Our goal is an effective electron mass of 0.23 mₑ, within 0.01 mₑ, among 13 crystals of space group P4/mmm. We run PBE in SIESTA on one candidate at a time. From earlier calculations we already know the minimum direct gap of every candidate. The values are collected here:

```
candidate,minimum direct gap (eV)
SrPbO2,0.430
CsCa2Nb3O10,2.017
HfAl2GeO6,2.447
BaSrHf2O6,3.880
NaCa2Ta3O10,2.588
HfAl2PbO6,2.997
HfAl2SnO6,2.245
LaLuAl2O6,3.677
Cs2SrSnCl6,1.792
Ca2HfSnO6,2.875
NaLiLa2Se4,0.584
LuAl2BiO6,2.676
LuYAl2O6,3.612
```

Within crystals of space group P4/mmm, earlier results link the two properties. Crystals with a larger minimum direct gap mostly have a larger effective electron mass, and we pick the next candidate with this in mind.

The search begins with BaSrHf2O6. Its effective electron mass is 0.47 mₑ.

To bring the result down, we choose CsCa2Nb3O10, whose minimum direct gap of 2.017 eV is smaller. Its result is 0.46 mₑ.

Since the result is too high, the next candidate should have a smaller minimum direct gap. We take SrPbO2 (0.430 eV) and get 0.13 mₑ.

A linear estimate from the last two results points to a minimum direct gap of roughly 0.911 eV. The closest candidate left is NaLiLa2Se4, at 0.584 eV, which gives 0.44 mₑ.

After four runs, the search ends without a match. Going by the results so far and the rule we used to choose candidates, the crystal we want should have a minimum direct gap between 0.430 eV and 0.584 eV, but none of the untried candidates falls in that range. The closest result was the one for SrPbO2, at 0.13 mₑ.